For WMoSe6 (Pmma), the density should reach 4.962 g/cm³, within 0.020 g/cm³. The task is to find the pressure at which this happens. Each run is a MACE-MPA-0+D3(BJ) calculation in MACE 0.3.16. The set of possible settings is 0, 0.5, 1 and 2 GPa, and no others can be run.

The first run, at 0 GPa, gives 4.803 g/cm³. So far the result is too low. Since pressure raises the density, the next setting should be 0.5 GPa. The run with 0.5 GPa gives 4.884 g/cm³.

I drew a straight line through the last two results. It meets the target at about 0.98 GPa. The nearest setting is 1 GPa, which gives 4.959 g/cm³. This is within the tolerance. The search is complete.